Goal: find the biaxial strain in the (001) plane at which the strain normal to the plane of NiGe2 (Cmce) equals 1.261 % to within 0.200 %. Method: SevenNet-0 calculations in SevenNet 0.13.0. Only the following settings can be used in a run: -2, -1, +1 and +2 %.

Starting at +1 %, the calculation gives -1.209 %. The next run uses -1 % and gives 1.242 %. This choice follows from two facts: the value so far is too low, and a crystal that is stretched in a plane usually gets thinner across it. No further runs are needed, because this value is within the tolerance. In total, the search took two runs.